### Identification of a crystal of prescribed band gap among crystals of three elements

The question is which of 13 crystals of three elements has a band gap of 3.07 eV, within 0.20 eV. Candidates were calculated one after another with r2SCAN using GPAW 26.7.0. Relaxation of the crystal structures had been carried out with PBEsol before these calculations.

The candidates are listed below together with their known mean atomic mass.

\begin{tabular}{lrr}
\hline
candidate & structure & mean atomic mass (u) \\
\hline
Y2InN3 & P-3m1 & 55.8 \\
SnPbO3 & cubic perovskite & 74.8 \\
CuAsSe2 & I-42d & 74.1 \\
Ca3P2O8 & R-3m & 23.9 \\
SiGe2Pb & Pmm2 & 95.1 \\
Ti2CoMo & P4/mmm & 62.7 \\
SiGe6Sn & P3m1 & 72.8 \\
Cu3IO & Pm-3m & 66.7 \\
KNiF3 & cubic perovskite & 31.0 \\
MnAlCo2 & Heusler & 49.9 \\
GaBO3 & R-3c & 25.7 \\
LaYSn6 & Fm-3m & 117.5 \\
Cs2SnCl6 & Fm-3m & 66.4 \\
\hline
\end{tabular}

The selection was guided by earlier results for crystals of three elements, in which a higher mean atomic mass is mostly accompanied by a smaller band gap.

First, Cu3IO was calculated, yielding a band gap of 0.00 eV.

A crystal with a lower mean atomic mass was needed after this low value, and KNiF3, at 31.0 u, was calculated, giving 3.23 eV.

The result matches the target of 3.07 eV, and the search among the crystals was ended.